We look for a crystal among 14 crystals that contain silver whose transverse speed of sound is 1.730 km/s, to within 0.050 km/s. Each candidate is calculated in turn with MACE-MPA-0, using MACE.

The following table lists the candidates together with their known mean atomic mass.

```
candidate             mean atomic mass (u)
BaLiAgGeSe4 (I-4)                    80.08
Mg2ZnCdAgAu (P3m1)                   88.54
La2Al4Ag3Pd3 (Amm2)                  85.72
GaCd4AgO6 (P2/m)                     60.27
LiAg3Rh2O6 (C2/m)                    52.70
NiCuAg4Sb2 (Pmm2)                    99.65
CoAgAu2 (Pmm2)                      140.19
LiAgGe (P6_3/mmc)                    62.48
Na5Ag3O4 (I4/mmm)                    41.88
AgSe3 (Im-3m)                        86.20
TaNbAg2O6 (P4/m)                     58.56
AlAgSeS (I2_12_12_1)                 61.47
AlAg6Pb (Pmm2)                      110.18
LiAg7O4 (R-3m)                       68.84
```

Since earlier results for crystals that contain silver show that a higher mean atomic mass mostly goes with a lower transverse speed of sound, the mean atomic mass serves as a guide in this search.

A first calculation, for TaNbAg2O6, yields 3.205 km/s.

To bring the value down, we go to a higher mean atomic mass. The candidate CoAgAu2, at 140.19 u, gives 1.421 km/s.

That is below the target, so we choose AlAg6Pb, whose mean atomic mass of 110.18 u is lower. It gives 1.315 km/s.

Against expectation, the result for AlAg6Pb is further off. The mean atomic mass is only a rough guide, and the search proceeds. Since the value is too low, the next candidate is Mg2ZnCdAgAu, with a lower mean atomic mass of 88.54 u. Its result is 1.330 km/s.

To bring the value up, we go to a lower mean atomic mass. The candidate LiAg7O4, at 68.84 u, gives 0.855 km/s.

For LiAg7O4 the value moved the wrong way, which shows that the mean atomic mass is not the only factor. The search continues from here. To bring the value up, we go to a lower mean atomic mass. The candidate GaCd4AgO6, at 60.27 u, gives 1.747 km/s.

The search is complete after six runs, with this crystal as the result.